# A screen of crystals of space group R3m that contain selenium by volume per atom

This brief searches 15 crystals of space group R3m that contain selenium for one whose volume per atom is 26.800 Å³, to within 0.300 Å³. Each candidate is calculated in turn with r2SCAN, using VASP 6.6.1. For every candidate, the mean atomic mass is known in advance and given below.

\begin{tabular}{lr}
\hline
candidate & mean atomic mass (u) \\
\hline
Hg2TeSe & 151.9 \\
CuSbTeSe & 98.0 \\
GaCdAsSe & 84.0 \\
Hg7Se3S4 & 126.4 \\
ZnHgTeSe & 118.1 \\
CdSnSe2 & 97.3 \\
InCdSbSe & 107.0 \\
Ge4PbTe2Se3 & 99.0 \\
Hg2SeS & 128.1 \\
Mg4CdSe2S3 & 46.4 \\
Mg3CdSeS3 & 45.1 \\
NiSe & 68.8 \\
Mg3Cd2Se2S3 & 55.2 \\
Cd3PbSe4 & 107.5 \\
CdHg3Se4 & 128.8 \\
\hline
\end{tabular}

The choice here is guided by earlier results for crystals of space group R3m that contain selenium: a higher mean atomic mass mostly comes with a larger volume per atom. The search begins with ZnHgTeSe. Its volume per atom is 28.964 Å³. Since the value is too high, we turn to Ge4PbTe2Se3, with a lower mean atomic mass of 99.0 u. The result is 26.534 Å³. This crystal meets the target within the tolerance, which ends the search after two runs.